## Search for a band gap target among sheets that contain hafnium

This section searches 9 sheets that contain hafnium for a band gap of 0.54 eV within 0.04 eV, calculating one candidate after another with r2SCAN+D3(BJ) in VASP 6.6.1.

Earlier calculations give the following values of mean nearest-neighbour distance for the candidates.

```
candidate	form	mean nearest-neighbour distance (Å)
Hf4TiSe10	2 layers	2.628
Hf2TeSe2S	2 layers	2.632
Hf2TiSe6	single layer	2.608
HfTaTe4	4 layers	2.818
ZrHfSn2S8	2 layers	2.539
Hf4Se3S5	single layer	2.563
HfPt3Te4Se4	single layer	2.597
HfSnS4	2 layers	2.542
Zr2HfTiSe8	2 layers	2.627
```

Earlier results for sheets that contain hafnium show that those with a larger mean nearest-neighbour distance mostly have a smaller band gap. This guides the choice of the next candidate. The first candidate is Zr2HfTiSe8, with a band gap of 0.38 eV. The value is below the target, which calls for a smaller mean nearest-neighbour distance. HfPt3Te4Se4, at 2.597 Å, gives 0.53 eV. This is the crystal sought. The search is complete after two runs.